### Control of the film height of SnSe2 (single layer) by way of the biaxial strain in its plane

The aim is to find the biaxial strain in its plane at which SnSe2 (single layer) has a film height of 3.07 Å, to within 0.01 Å. Each run uses PBE in CP2K. Runs can be performed at 0, +1.5, +3 and +6 % and at no other settings.

The first run, at +3 %, gives 3.14 Å.

A second point is needed, as the first is too high and says nothing about the trend. At +1.5 % the value is 3.18 Å.

A linear estimate from the last two results puts the target near +5.6 %. The closest setting available, +6 %, gives 3.07 Å.

The target was 3.07 Å. This result is within the tolerance, so no further run is needed.